# Tuning the mean nearest-neighbour distance of Co2Rh3Ru (C2/m) through the biaxial strain in the (001) plane

For Co2Rh3Ru (C2/m), the biaxial strain in the (001) plane is varied until the mean nearest-neighbour distance reaches 2.598 Å within 0.001 Å. Each run is a SevenNet-l3i5 calculation in SevenNet. Results are available for -1.2, 0, +1.2 and +2.4 %, and nowhere in between.

At 0 %, the starting run gives 2.589 Å. It is known that stretching a crystal usually moves its atoms apart. With the current value too low, the next setting is +1.2 %, and it gives 2.598 Å. With the target of 2.598 Å met within the tolerance, the search ends.